We look for a band gap of 4.927 eV, within 0.100 eV, among 11 crystals of space group R3. Each candidate is calculated in turn with LDA in CP2K. Here are the formation energies of all candidates, taken from earlier calculations.

| candidate | formation energy (eV/atom) |
|---|---|
| Sc2AlGaSe6 | -1.18 |
| Si3Ge3N8 | -0.91 |
| Sc2AlGaS6 | -1.51 |
| ScAlSnPbO6 | -2.52 |
| ZnCdSn2O6 | -1.65 |
| AlGaIn2S6 | -0.82 |
| Sc2AlGaO6 | -3.30 |
| ZrSi5Ge2C4 | 0.06 |
| Al3BiO6 | -2.70 |
| Ge7Sn | 0.14 |
| Ag2BiAsO6 | -0.80 |

In previous results for crystals of space group R3, the band gap is mostly smaller when the formation energy is higher. That trend guides which candidate to try. For Ge7Sn, the first candidate, the result is 0.000 eV. The result is too low. We move to a crystal with a lower formation energy, Al3BiO6 (-2.70 eV/atom), which gives 2.498 eV. The value falls short, so the next choice is Sc2AlGaO6, with a lower formation energy of -3.30 eV/atom. It comes out at 4.878 eV. The result is within the tolerance. This is the crystal we were searching for.